**Screening crystals of two elements for a target density**

We sought, among 12 crystals of two elements, a crystal with a density of 11.5 g/cm³ to within 0.2 g/cm³. Candidates were calculated one after another with MACE-MPA-0 using MACE. The following table gives the known mean atomic mass of each candidate.

<table>
<tr><th>candidate</th><th>structure</th><th>mean atomic mass (u)</th></tr>
<tr><td>Ir3Se8</td><td>R-3</td><td>109.86</td></tr>
<tr><td>AuSn</td><td>P2_1/m</td><td>157.84</td></tr>
<tr><td>Cu4Pt</td><td>R-3m</td><td>89.85</td></tr>
<tr><td>TiGe</td><td>Cmcm</td><td>60.25</td></tr>
<tr><td>Ge3Sn5</td><td>P-43m</td><td>101.43</td></tr>
<tr><td>Pd3Pt2</td><td>C2/m</td><td>141.88</td></tr>
<tr><td>NiCu2</td><td>Immm</td><td>61.93</td></tr>
<tr><td>CaMg</td><td>Cmmm</td><td>32.19</td></tr>
<tr><td>CoGe</td><td>P-3m1</td><td>65.78</td></tr>
<tr><td>Ta3Te4</td><td>P6_3/m</td><td>150.46</td></tr>
<tr><td>PdS2</td><td>Pa-3</td><td>56.85</td></tr>
<tr><td>WO3</td><td>Cmcm</td><td>57.96</td></tr>
</table>

Among crystals of two elements, a higher mean atomic mass has mostly been found together with a higher density in earlier results, and the selection of candidates was guided accordingly.

We began with CaMg, for which the density is 1.7 g/cm³. With the value below the target, the search moved to Ta3Te4, a crystal with a higher mean atomic mass (150.46 u), which gives 9.7 g/cm³. Since the result is too low, AuSn, whose mean atomic mass is higher at 157.84 u, was calculated next, giving 11.5 g/cm³. This agrees with the target of 11.5 g/cm³ within the tolerance, so this crystal is the one sought, identified after three runs.